**Solving for biaxial strain in the (0001) plane: the volume per atom of AlInP2 (R3m)**

At which biaxial strain in the (0001) plane does the volume per atom of AlInP2 (R3m) reach 23.2 Å³, within 0.1 Å³? PBE calculations in the unnamed plane-wave code answer this. Only -2, -1, 0, +1 and +2 % are available as settings for the runs.

The first run, at −2 %, gives 22.9 Å³. The current result is too low. We use the fact that stretching a crystal usually gives it more volume and choose 0 % as the next setting. This run gives 23.5 Å³.

A linear estimate puts the target at about −1.0 %. The closest available setting is −1 %, which yields 23.2 Å³. The result meets the target 23.2 Å³ within the tolerance, and we stop here after three runs.